Which of 13 films that contain carbon has an ionisation energy of 2.2 eV, within 0.1 eV? The ionisation energy is calculated for one candidate at a time. The calculations use PBE in VASP 6.6.1.

Each candidate's band gap comes from an earlier calculation. The table gathers these values.

| candidate | crystal structure | film | band gap (eV) |
|---|---|---|---|
| Si2SnC3(100) | Imm2 | 9.7 Å | 0.3 |
| PbCO3(001) | Pnma | 4.3 Å | 3.3 |
| Rb4AuIrC4(11-20) | P-3m1 | 8.3 Å | 0.2 |
| In2TeC(11-20) | R3m | 4.0 Å | 1.0 |
| BaMgC2O6(11-20) | R-3m | 10.2 Å | 3.8 |
| HfSiC2(11-20) | R3m | 8.3 Å | 0.7 |
| GeSn4C3(11-20) | P3m1 | 3.8 Å | 0.6 |
| Si3GeC2(100) | Imm2 | 8.1 Å | 0.3 |
| Si2GeC(100) | Pmn2_1 | 10.0 Å | 0.4 |
| SrCO3(010) | Pnma | 10.3 Å | 3.6 |
| GeSiC2(110) | I-42d | 6.4 Å, H-capped | 2.6 |
| Al2TeC(11-20) | R3m | 11.0 Å | 0.6 |
| Li2CO3(001) | C2/c | 8.7 Å | 5.0 |

For films that contain carbon, earlier results link two properties. When the band gap is larger, the ionisation energy is mostly higher. The search follows this trend. The first calculation is for GeSiC2(110). It gives an ionisation energy of 4.9 eV. That is too high. So the next crystal should have a smaller band gap. The choice is Rb4AuIrC4(11-20), with a band gap of 0.2 eV. It gives 2.2 eV. The value lies within the tolerance. The crystal we wanted has been found.